We want the density of Pb4Bi4Te5Se5 (Pm) to come to 7.73 g/cm³, within 0.01 g/cm³, and ask which biaxial strain in the (001) plane achieves this. The answer comes from r2SCAN+rVV10 calculations in VASP 6.6.1. Only the settings 0, +0.8, +1.6 and +2.4 % are open to calculation, and no values in between can be tried.

We begin at 0 % and obtain 7.83 g/cm³.

So far the value is too high. Physics gives a clear hint here: stretching a crystal usually lowers its density. Following that hint, we move to +0.8 % and obtain 7.78 g/cm³.

Drawing a straight line through the last two results, we expect the target at roughly +1.60 %. We run at +1.6 %, the closest available setting, and obtain 7.73 g/cm³.

This meets the tolerance, and no further runs are needed.